# Finding the biaxial strain in the (0001) plane that gives Sn3Se5S (P3m1) a chosen volume per atom

At what biaxial strain in the (0001) plane does the volume per atom of Sn3Se5S (P3m1) reach 24.51 Å³, to within 0.04 Å³? We answer this with calculations using SevenNet-0+D3(BJ) in SevenNet. The choice is restricted to -2, -1, 0, +1 and +2 %, since these are the only settings at which a run can be made.

At 0 %, the starting point, the result is 24.32 Å³. So far the value is too low. Physics gives a clear hint here: stretching a crystal usually gives it more volume. Following that hint, we move to +1 % and obtain 24.53 Å³. That is close enough to the target of 24.51 Å³, so we stop.